The aim here is to find the biaxial strain in the (001) plane for which Ta2NbCN2 (Imm2) has an in-plane stress of -5.429 GPa, within 1.000 GPa, using PBE calculations in VASP. Runs are limited to -2, -1, +1 and +2 %, and no intermediate settings are available.

Starting at +1 %, we obtain 5.517 GPa. So far the value is too high. It is known that more stretching needs more tensile stress. The search therefore moves to -1 %, which gives -5.994 GPa.

The result is within the tolerance of the target value, so no further runs are needed. The interpolated setting for exactly -5.429 GPa is about -0.90 %.